The task is to pick from 13 crystals of space group P2/m the one whose density of states near the Fermi level is 0.346 states/eV per atom, to within 0.010 states/eV per atom. Each candidate in turn is calculated with PBE, using GPAW 26.7.0. All crystal structures had been relaxed with PBE+D3(BJ) before these calculations.

The mean atomic mass is already known for each candidate.

```
candidate,mean atomic mass (u)
TaPtSe4,115.3
HfNbSe4,97.9
NbBiP2I2,102.9
ZrTaS4,66.7
TaPtS4,84.0
NbSnSe2S2,72.3
VPtTe4,126.1
TiSnS4,49.1
NbInP2I2,87.2
ZrSnSe4,87.6
TiSnTe4,112.8
VPtS4,62.4
TiSnSe4,80.4
```

A guide for crystals of space group P2/m: when the mean atomic mass is higher, the density of states near the Fermi level is mostly higher. Earlier results show this.

Starting with NbInP2I2, we obtain 0.533 states/eV per atom. We need to come down, so we choose TiSnS4, whose mean atomic mass is lower, at 49.1 u. This gives 0.167 states/eV per atom. The last two results, joined by a straight line, point to a mean atomic mass of about 67.7 u. Nearest among the remaining crystals is ZrTaS4, with 66.7 u. Its result is 0.344 states/eV per atom. The target was 0.346 states/eV per atom, and this crystal meets it. We stop after three runs.